We look for the pressure at which the volume per atom of Ta2NbAsO10 (Pm) reaches 13.44 Å³, within 0.07 Å³, using MACE-MPA-0 in MACE. The available settings are 0, 5, 10, 15 and 20 GPa, and runs are limited to these.

At 0 GPa, the first result is 13.83 Å³. It is known that pressure lowers the volume per atom. As the current value is too high, the search moves to 10 GPa and obtains 13.08 Å³. A straight line through the last two runs reaches the target at about 5.2 GPa. The nearest available setting is 5 GPa, which gives 13.42 Å³. This lies within the tolerance of the target, so the search ends after three runs.

The runs described above are listed below in the order they were made.

| pressure (GPa) | volume per atom (Å³) |
|---|---|
| 0 | 13.83 |
| 10 | 13.08 |
| 5 | 13.42 |